The volume per atom of SrTiO3 (P4mm) was to be brought to 11.937 Å³, within 0.020 Å³, by choosing the biaxial strain in the (001) plane. Each run used PBEsol in Quantum ESPRESSO. Runs were possible only at -0.8, 0, +0.8 and +1.6 %.

At 0 %, the first run gave 11.814 Å³. The last value came out too low. As stretching a crystal usually gives it more volume, the appropriate side was clear, and +0.8 % produced 11.927 Å³. That met the target of 11.937 Å³ within the tolerance, which closed the search.